For MoTe2 (single layer), the biaxial strain in its plane giving a mean nearest-neighbour distance of 2.736 Å, within 0.001 Å, was sought. The runs used PBE in Quantum ESPRESSO. Runs were available for -1, -0.5, 0, +0.5 and +1 %, and only for these.

At −0.5 %, the starting point, the result was 2.739 Å. −1 % was run next and gave 2.736 Å. It lay on the side indicated by physics, since stretching a crystal usually moves its atoms apart and the value so far had been too high. With this the target of 2.736 Å was met within the tolerance, and the search stopped.